Selecting one of the crystals that contain tin by its effective electron mass

I looked for a crystal among 9 crystals that contain tin with an effective electron mass of 0.248 mₑ, within 0.020 mₑ, calculating the effective electron mass for one candidate at a time with rev-vdW-DF2 in CP2K. All calculations used structures that had previously been relaxed with PBEsol.

The minimum direct gap of each candidate is known from earlier calculations and is listed below.

| candidate | minimum direct gap (eV) |
|---|---|
| ZrSn2N4 (R3m) | 1.1 |
| GeSn5N8 (Pm) | 0.4 |
| MgSnN2 (R-3m) | 2.0 |
| Si4SnC5 (P3m1) | 2.5 |
| HfSnS4 (Imma) | 0.3 |
| Mg2Sn2SeS3 (Pm) | 0.7 |
| Si2SnO6 (C2) | 3.7 |
| HfSnO4 (P2_1/m) | 2.7 |
| ZnSn2F6 (Immm) | 3.2 |

For crystals that contain tin, earlier calculations show that the effective electron mass mostly rises with the minimum direct gap: a larger minimum direct gap usually comes with a larger effective electron mass. This guided my choice.

Starting with Mg2Sn2SeS3, I obtain 0.295 mₑ. Since the result exceeds the target, the next candidate has a smaller minimum direct gap. I took HfSnS4 (0.3 eV) and obtained 0.245 mₑ. This crystal is therefore the one I was looking for.